## Finding a crystal with a chosen ionisation energy among films with (11-20) faces

Which of these 15 films with (11-20) faces has an ionisation energy of 5.041 eV, within 0.100 eV? The ionisation energy is calculated for one candidate at a time with PBEsol in Quantum ESPRESSO.

For reference, the table below gives the band gap of the candidates, taken from earlier calculations.

| candidate | crystal structure | film | band gap (eV) |
|---|---|---|---|
| Li2TaSbO6(11-20) | R-3 | 10.3 Å | 2.340 |
| TiSiC2(11-20) | P3m1 | 9.7 Å | 0.956 |
| MnCdTe2(11-20) | P3m1 | 9.0 Å | 0.469 |
| PdPtTe2(11-20) | R3m | 4.0 Å | 0.312 |
| La2ScAlO6(11-20) | R-3 | 8.3 Å | 3.599 |
| Al2PN(11-20) | R3m | 3.5 Å | 2.641 |
| Ga3In2P5(11-20) | R3m | 7.9 Å | 1.213 |
| CdSnTeSe(11-20) | R3m | 8.5 Å | 0.599 |
| Al2AsP(11-20) | R3m | 9.9 Å | 0.763 |
| B2PN(11-20) | P3m1 | 5.8 Å | 0.824 |
| MgZn2CdS4(11-20) | R3m | 5.9 Å | 2.426 |
| ZnTe(11-20) | wurtzite | 6.4 Å | 1.921 |
| AlCuO2(11-20) | P6_3/mmc | 4.3 Å | 1.327 |
| AlGaO3(11-20) | R-3 | 7.3 Å | 2.369 |
| Zn5SeS4(11-20) | R3m | 3.8 Å | 2.878 |

We can use a trend seen before in films with (11-20) faces: a larger band gap mostly comes with a higher ionisation energy. It points to the next candidate. We start with Al2PN(11-20) and get 5.926 eV. The last result sits above the target. Next comes AlCuO2(11-20), with its smaller band gap of 1.327 eV, and it gives 4.601 eV. The linear estimate is a band gap of about 1.763 eV. ZnTe(11-20), whose band gap is 1.921 eV, comes nearest and gives 5.465 eV. After three runs, nothing fits. Judging from the results and the search rule, the band gap we need should lie between 1.327 eV and 1.921 eV, and no candidate left to try has a value there. Nearest was ZnTe(11-20), with 5.465 eV.